This record covers a search among 13 crystals that contain selenium for a density of 4.161 g/cm³ within 0.200 g/cm³. The density of each candidate was calculated individually, using PBE in the unnamed plane-wave code.

The mean atomic mass was known for each candidate in advance:

<table>
<tr><th>candidate</th><th>mean atomic mass (u)</th></tr>
<tr><td>Hf2Pd2Se2Br2O3 (P6mm)</td><td>85.1</td></tr>
<tr><td>InAg9Te8Se2 (P1)</td><td>113.2</td></tr>
<tr><td>Na3HSe (Pm-3m)</td><td>29.8</td></tr>
<tr><td>ZnSe4 (C2)</td><td>76.3</td></tr>
<tr><td>TlSe2 (R3m)</td><td>120.8</td></tr>
<tr><td>RuSe (zinc blende)</td><td>90.0</td></tr>
<tr><td>Mg3CdSe4 (P-4m2)</td><td>62.7</td></tr>
<tr><td>Bi2Se3 (P-6m2)</td><td>131.0</td></tr>
<tr><td>Sn3Se2 (Pm-3m)</td><td>102.8</td></tr>
<tr><td>Pb4Te3Se (I4/mmm)</td><td>161.3</td></tr>
<tr><td>Zn3Se2 (P-3m1)</td><td>70.8</td></tr>
<tr><td>PtTeSe3 (P4/mmm)</td><td>111.9</td></tr>
<tr><td>NaTaSe2 (P4/mmm)</td><td>90.5</td></tr>
</table>

Earlier results for crystals that contain selenium showed that those with a higher mean atomic mass mostly had a higher density. This trend was used to choose the next candidate. The first candidate was ZnSe4, with a density of 4.867 g/cm³. To bring the value down, a lower mean atomic mass was needed. Mg3CdSe4, at 62.7 u, was calculated and returned 3.767 g/cm³. By linear estimate, the target corresponded to a mean atomic mass of about 67.6 u. Zn3Se2 was the closest remaining match at 70.8 u and gave 4.101 g/cm³. The requirement was met, and no further crystals were examined.